For ScNi5 (P6/mmm), the share of Ni replaced by Pt is sought at which the density of states near the Fermi level equals 0.83 states/eV per atom to within 0.02 states/eV per atom. The runs use vdW-DF-cx in SIESTA 5.4.2. Relaxation of the crystal structures had been done with r2SCAN before the present calculations. Calculations can be done at 0, 20, 60, 80 and 100 % and at no other setting.

The first value, obtained at 0 %, is 1.20 states/eV per atom. A value that is too high at the outermost setting leaves a single direction open. The search therefore continues with 20 % and obtains 1.14 states/eV per atom. Since the last step fell short, the next run goes further, to 60 %, and gives 0.97 states/eV per atom. By a linear estimate from the last two runs, the target lies at about 93 %. The next run is at 100 %, the nearest available setting, and gives 0.72 states/eV per atom. A straight line through the last two runs reaches the target at about 82 %. The nearest setting available is 80 %, which gives 0.83 states/eV per atom. The result lies close enough to 0.83 states/eV per atom, so the search stops after five runs.